Tuning the density of SnSe (rock salt) by share of Se replaced by S

The task is to find the share of Se replaced by S that brings the density of SnSe (rock salt) to 5.4 g/cm³ within 0.1 g/cm³. To this end, calculations were performed with PET-OMat-S in UPET. Calculations can be carried out only at the following settings: 0, 25, 50, 75 and 100 %.

The initial run was made at 0 % and produced 5.9 g/cm³. The first run used the setting at one end of the range, and its value came out too high. That leaves only the settings on one side, so 50 % is tried next. It gives 5.5 g/cm³. The result is within the tolerance, so no further runs are required.